We look among 11 films with (110) faces for one with a band gap of 1.9 eV, within 0.1 eV. The band gap is calculated with r2SCAN in the unnamed code, one candidate after another.

Earlier calculations provide the mean nearest-neighbour distance of every candidate. These values are collected in the following table.

```
candidate,crystal structure,film,mean nearest-neighbour distance (Å)
In2Ge2O7(110),C2/m,15.7 Å,1.817
ZrRu(110),CsCl type,18.3 Å,2.768
K2O(110),antifluorite,4.5 Å,2.560
ZnO(110),P4_2/mnm,5.9 Å,1.868
PdPt2(110),I4/mmm,7.8 Å,2.727
BSbO4(110),I4_1/amd,6.7 Å,1.591
Ag8Au(110),I4/mmm,12.2 Å,2.879
GaP(110),zinc blende,3.8 Å,2.278
TiVC2(110),P4/mmm,16.8 Å,2.072
HfSiO4(110),I4_1/amd,11.7 Å,1.710
Ra(110),bcc,14.3 Å,4.509
```

Among films with (110) faces, a larger mean nearest-neighbour distance mostly goes with a smaller band gap, as earlier results show. This tells us which candidates to try first.

The search opens with Ag8Au(110), which gives 0.0 eV. This is too low, so the next candidate should have a smaller mean nearest-neighbour distance. We take ZnO(110), with a mean nearest-neighbour distance of 1.868 Å, and obtain 1.9 eV. With this value inside the tolerance, the search is complete after two runs, and this crystal is the one sought.